Among 8 crystals that contain magnesium, one with a formation energy of -0.56 eV/atom is sought, within 0.05 eV/atom. The formation energy comes from PBE+D3(BJ) runs in SIESTA, one candidate after the other. For every candidate the mean atomic mass is known in advance:

```
candidate	structure	mean atomic mass (u)
Mg2Hg2Te3Se	Pm	113.95
Mg3Ag2Te4	P-43m	88.78
Rb2Mg2BiSb	P4mm	91.71
Mg3HgO4	Cmmm	42.19
Mg2AsCl	P3m1	39.75
MgZn6O7	Imm2	37.76
MgZn3Sn2Se3S3	P31m	65.91
MgSiN2	Pna2_1	20.10
```

In earlier results for crystals that contain magnesium, mean atomic mass and formation energy mostly rise together. A candidate with a higher mean atomic mass is therefore expected to have a higher formation energy.

The first candidate is MgZn6O7, with a formation energy of -1.63 eV/atom. The result falls short of the target, so a crystal with a higher mean atomic mass follows. Rb2Mg2BiSb, with 91.71 u, gives -0.58 eV/atom. This crystal meets the target of -0.56 eV/atom, and the search ends after two runs.